Goal: find the thickness of a film with (110) faces at which the band gap of SrC2 (I4/mmm) equals 2.13 eV to within 0.02 eV. Method: r2SCAN calculations in VASP 6.6.1. The available settings are 5.8, 8.7, 11.6 and 14.6 Å. Values between them cannot be run.

The first run, at 14.6 Å, gives 2.01 eV. The result of the first run, made at the edge of the range of settings, was below the target. This leaves settings on one side only. Of these, 11.6 Å is run next, with the result 2.05 eV. The direction was right, but the step was too small. A run at 5.8 Å, further in the same direction, gives 2.34 eV. Between 5.8 Å and 11.6 Å the result passes the target. The run at 8.7 Å, inside this range, gives 2.12 eV. The result meets the target of 2.13 eV within the tolerance. The search stops here.

The following table summarizes every run above, listed in the sequence in which it was done.

```
thickness (Å)  band gap (eV)
14.6                    2.01
11.6                    2.05
5.8                     2.34
8.7                     2.12
```